The question is at which biaxial strain in the (001) plane the mean nearest-neighbour distance of ZnCdTeSe (Pmm2) reaches 2.552 Å, within 0.002 Å. Calculations with Stillinger-Weber in LAMMPS 22 Jul 2025 answer it. The set of accessible settings is limited to -2, -1, 0, +1 and +2 %.

Run 1: 0 %. Result: 2.570 Å. Status: the value is too high. Known relation: stretching a crystal usually moves its atoms apart. Next setting: −2 %. Result: 2.552 Å. This matches the target of 2.552 Å closely enough. The search ends.